**Searching among crystals that contain aluminium for a chosen density**

A density of 4.533 g/cm³, within 0.100 g/cm³, is the target. The 12 candidates are crystals that contain aluminium, and each is calculated individually with PBEsol+D3 in SIESTA. Each candidate's mean atomic mass is already available. The values are given below.

```json
[
  {"candidate": "AlIn3As4 (P-43m)", "mean atomic mass (u)": 83.9},
  {"candidate": "AlIn4SbP4 (Cm)", "mean atomic mass (u)": 73.2},
  {"candidate": "Al5InP6 (P31m)", "mean atomic mass (u)": 36.3},
  {"candidate": "GaAlAs2 (Pmc2_1)", "mean atomic mass (u)": 61.6},
  {"candidate": "AlCuTe2 (I-42d)", "mean atomic mass (u)": 86.4},
  {"candidate": "Ga3AlAs4 (P-43m)", "mean atomic mass (u)": 67.0},
  {"candidate": "Al2GaIn3N6 (Cm)", "mean atomic mass (u)": 46.0},
  {"candidate": "Al2SeS (P6_3mc)", "mean atomic mass (u)": 41.2},
  {"candidate": "Al5InAs6 (P31m)", "mean atomic mass (u)": 58.3},
  {"candidate": "Al5InSb6 (P31m)", "mean atomic mass (u)": 81.7},
  {"candidate": "Ga3AlAs4 (P-4m2)", "mean atomic mass (u)": 67.0},
  {"candidate": "AlGaCu2Te4 (I-4)", "mean atomic mass (u)": 91.8}
]
```

For crystals that contain aluminium, earlier results link mean atomic mass and density. Those with a higher mean atomic mass mostly have a higher density. This relation guides the choice.

1. The first candidate is AlGaCu2Te4. Its density comes out as 5.690 g/cm³.
2. Since the result is too high, Ga3AlAs4 (P-43m) is chosen next for its lower mean atomic mass of 67.0 u. It yields 4.894 g/cm³.
3. A straight line through the last two results puts the target at a mean atomic mass of about 55.8 u. Of the crystals left, Al5InAs6 comes nearest (58.3 u) and gives 4.077 g/cm³.
4. A straight line through the last two points indicates a mean atomic mass of about 63.2 u, and GaAlAs2, whose mean atomic mass of 61.6 u is the nearest among the rest, returns 4.492 g/cm³.

The result meets the target of 4.533 g/cm³ within the tolerance. This crystal is the one sought, and the search ends after four runs.